Search among crystals with the half-Heusler structure for a target Young's modulus

This section describes how I searched 15 crystals with the half-Heusler structure for a Young's modulus of 169 GPa (within 8 GPa), computing the Young's modulus for each candidate in turn with r2SCAN in VASP.

The mean nearest-neighbour distance of each candidate is known from earlier calculations and is listed below.

```
candidate  mean nearest-neighbour distance (Å)
CoPtSi                                    2.37
PtIrSi                                    2.44
ZrPtGe                                    2.67
ScAuSn                                    2.80
YCdPd                                     2.87
HfNF                                      2.22
ScPtSb                                    2.75
HfNiSn                                    2.63
ZrNF                                      2.24
InNiBi                                    2.76
NbCoGe                                    2.45
ScNiSb                                    2.63
CaMgGe                                    2.93
SnNF                                      2.25
LuNiSb                                    2.70
```

Earlier results for crystals with the half-Heusler structure show that those with a larger mean nearest-neighbour distance mostly have a lower Young's modulus. I used this to guide the choice of the next candidate.

1. Starting with ScNiSb, I obtain 181 GPa.
2. Because this is too high, I picked LuNiSb next, with a larger mean nearest-neighbour distance (2.70 Å). The calculation yields 170 GPa.

This crystal is therefore the one I was looking for.